## A crystal with a set formation energy among crystals that contain tin

The aim is to find, among 14 crystals that contain tin, one with a formation energy of -2.20 eV/atom, within 0.09 eV/atom. Candidates are calculated one by one with MACE-MPA-0 in MACE 0.3.16.

The mean nearest-neighbour distance of every candidate is known from earlier calculations:

```
candidate      structure  mean nearest-neighbour distance (Å)
Zn6SnO7             Imm2                               2.0311
Cu2AgSn           P2_1/m                               2.6763
AuSn2PO6            Pmm2                               1.9863
Si7Sn                 R3                               2.3920
Si3Ge9Sn4             Cm                               2.4836
GeSnO3              C2/c                               1.8537
SnSiO4              P321                               1.7577
SiGeSn2O8           C2/m                               1.8770
CaSn                Cmcm                               3.1143
HfTiSn2Pb4O12       I4mm                               2.1134
Sr3SnSe             P3m1                               3.2291
SiSn3C2             P3m1                               2.1669
Ge11Sn              P3m1                               2.4870
La2AgAu4Sn          R-3m                               3.0833
```

Among crystals that contain tin, earlier results link a larger mean nearest-neighbour distance to a higher formation energy in most cases. The search uses this.

The search starts with Sr3SnSe, which gives -0.87 eV/atom. Too high, so the search moves to a smaller mean nearest-neighbour distance and takes Ge11Sn (2.4870 Å), which yields 0.02 eV/atom. The result for Ge11Sn moved away from the target, against the rule of thumb, so the mean nearest-neighbour distance is not all that counts. The search goes on. A smaller mean nearest-neighbour distance should lower the result, so SnSiO4 (1.7577 Å) follows and gives -2.19 eV/atom. The search ends here. This crystal meets the target of -2.20 eV/atom.